This page records a search among 10 crystals of the CsCl type that contain selenium for a lattice parameter a of 3.21 Å, with a tolerance of 0.02 Å. Each candidate is calculated in turn with PBE in VASP. For every candidate, the mean atomic mass is known in advance and is listed below.

```
candidate  mean atomic mass (u)
SeO                       47.48
BiSe                     143.98
SnSe                      98.84
PbSe                     143.09
ZnSe                      72.18
CdSe                      95.69
InSe                      96.90
WSe                      131.41
TiSe                      63.42
MoSe                      87.46
```

In earlier work on crystals of the CsCl type that contain selenium, the lattice parameter a has generally been larger where the mean atomic mass is higher, so we pick candidates with that in mind.

1. For CdSe, the first candidate, the calculated lattice parameter a is 3.56 Å.
2. Too high, then, so we look for a lower mean atomic mass and pick SeO (47.48 u). The result is 2.92 Å.
3. The last two results, taken on a straight line, reach the target at a mean atomic mass of approximately 69.33 u. The candidate closest to this value is ZnSe (72.18 u), for which the result is 3.34 Å.
4. The linear estimate from the last two results is a mean atomic mass of about 64.53 u. The closest remaining candidate is TiSe, at 63.42 u, which gives 3.21 Å.

This crystal is the one sought, which ends the search after four runs.